### Tuning the electronic permittivity of ZrHf3O8 (I-42m) by share of Hf replaced by Sn

To find the share of Hf replaced by Sn at which ZrHf3O8 (I-42m) has an electronic permittivity of 5.158 within 0.008, runs at several settings are calculated with PBE in VASP. Calculations are available only at 0, 33.3, 66.7 and 100 %.

The first run, at 100 %, gives 5.423. The search began at the end of the range of settings, where the result came out too high. This leaves settings on one side only. With 66.7 % the calculation gives 5.188. That moved toward the target without reaching it. The next run goes further, to 33.3 %, and gives 5.161. The result is within the tolerance, and with that the search is complete after three runs.

The table below lists all of these runs in the order in which they were made.

```
share replaced (%)  electronic relative permittivity
100                                            5.423
66.7                                           5.188
33.3                                           5.161
```